Matching the lattice parameter c of ZnS (P6_3mc) to a target through the share of Zn replaced by Cd

Using VASP and PBEsol, we sought the share of Zn replaced by Cd at which the lattice parameter c of ZnS (P6_3mc) comes to 12.8115 Å, with a tolerance of 0.0500 Å. Runs are available only at 0, 37.5, 62.5, 87.5 and 100 %.

The first run, at 87.5 %, gives 13.3501 Å. That is too high, and one run does not show which way to go, so a second run follows at 62.5 %. It gives 13.0920 Å. From a straight line through the last two runs, the estimate is 35 %. The run at 37.5 %, nearest to it, gives 12.8250 Å. At 37.5 %, 12.8250 Å meets the target of 12.8115 Å, after three runs.